# Picking out one of the crystals of space group C2/c with a given minimum direct gap

We have 9 crystals of space group C2/c and want the one whose minimum direct gap is 3.7 eV, within 0.1 eV. Each candidate gets its own PBE calculation in Quantum ESPRESSO 7.5, one after another.

Each candidate's volume per atom is already known from earlier calculations, and the table below lists them:

| candidate | volume per atom (Å³) |
|---|---|
| K2SiO3 | 18.77 |
| LiTaO3 | 12.33 |
| Cu2PbO2 | 15.58 |
| K2CO3 | 16.35 |
| K2GeO3 | 19.80 |
| LiAuS2 | 20.33 |
| LiNbO3 | 12.37 |
| Na6Sn2S7 | 25.71 |
| Al2SiO5 | 8.73 |

Among earlier results for crystals of space group C2/c, those with a larger volume per atom mostly have a smaller minimum direct gap, so that is what guides the choice here. We start with LiTaO3, and its minimum direct gap comes out as 4.3 eV. The result is too high, so a crystal with a larger volume per atom comes next: Cu2PbO2, with a volume per atom of 15.58 Å³. It gives 0.8 eV. A straight line through the last two results puts the target at a volume per atom of about 12.89 Å³. Among the candidates left, LiNbO3 comes nearest with 12.37 Å³, and it gives 3.7 eV. That matches the target of 3.7 eV, so this is the crystal the search was after.